Which of 14 crystals that contain chlorine has a refractive index of 2.136, within 0.030? The refractive index is calculated with PBE+D3(BJ) in VASP 6.6.1, one candidate at a time. Earlier calculations give the following band gaps for the candidates.

| candidate | band gap (eV) |
|---|---|
| BiCl3 (P-31m) | 3.0 |
| MgCdCl4 (P2/m) | 3.8 |
| TiSnN2Cl2 (Pmm2) | 1.4 |
| RbKCl2 (P4/mmm) | 5.0 |
| SnCl4 (P2/c) | 2.3 |
| CsCl (rock salt) | 5.0 |
| ZrSnCl8 (P2) | 2.4 |
| CdCl2 (P-4m2) | 2.9 |
| SiPCl (Ima2) | 1.4 |
| CdCl2 (fluorite) | 1.5 |
| Mg2ZnCl6 (C2/m) | 4.6 |
| TiPbCl6 (R3) | 2.0 |
| Cs2CaH2Cl2 (P4/mmm) | 3.7 |
| Cd2I3Cl (R-3m) | 1.9 |

The band gap serves as a guide here, since earlier results for crystals that contain chlorine show that a larger band gap mostly comes with a lower refractive index. The calculation for BiCl3, the first candidate, yields 1.987. Since that is too low, ZrSnCl8, with a smaller band gap of 2.4 eV, is next. Result: 1.853. With ZrSnCl8 the result moved the wrong way, which shows that the band gap does not account for everything. Since that is too low, TiSnN2Cl2, with a smaller band gap of 1.4 eV, is next. Result: 2.660. A straight line through the last two results gives a target band gap of about 2.0 eV. TiPbCl6, at 2.0 eV, is the closest one left and yields 2.118. This crystal is the one sought, and the search ends here.